Volume per atom of GaAlN2 (P3m1) as a function of biaxial strain in the (11-20) plane

For GaAlN2 (P3m1), the biaxial strain in the (11-20) plane is sought at which the volume per atom equals 11.16 Å³ to within 0.02 Å³. The runs are done with r2SCAN in VASP. Runs are available only at -1.5, -0.75, 0, +0.75 and +1.5 %.

The first run, at +0.75 %, gives 11.03 Å³.

It is known that stretching a crystal usually gives it more volume. The value so far being too low, +1.5 % was chosen next and gave 11.15 Å³.

This is within the tolerance. The search ends after two runs.